Tuning the minimum direct gap of NaNbO3 (R3c) by strain along [0001] under uniaxial stress

The question is at which strain along [0001] under uniaxial stress the minimum direct gap of NaNbO3 (R3c) reaches 2.89 eV, within 0.01 eV. Calculations with PBE in Quantum ESPRESSO 7.5 answer it. Each run must use one of the settings -1.5, -0.75, 0, +0.75 and +1.5 %.

A first calculation at 0 % yields 2.87 eV. The result is too low. A second point is needed to find the direction. At -1.5 % the value is 2.81 eV.

A linear estimate from the last two runs puts the target near +0.50 %. The run is made at +0.75 %, the closest setting. The result is 2.90 eV. The result matches the target of 2.89 eV within the tolerance. The search stops after three runs.